## Tuning the mean nearest-neighbour distance of ZrHf4CN4 (Imm2) by biaxial strain in the (001) plane

To find the biaxial strain in the (001) plane at which ZrHf4CN4 (Imm2) had a mean nearest-neighbour distance of 2.2449 Å, within 0.0020 Å, a series of r2SCAN calculations was run in VASP 6.6.1. Only the settings -2.4, -1.6, -0.8 and 0 % were available for the runs.

The search began at 0 %, which gave 2.2520 Å. Because stretching a crystal usually moves its atoms apart, and the value obtained so far was too high, the appropriate next setting was -1.6 %. It gave 2.2337 Å.

Drawing a straight line through the last two results placed the target near -0.62 %. The closest setting available was -0.8 %, and it gave 2.2450 Å. The search was therefore finished, having reached 2.2449 Å within the tolerance.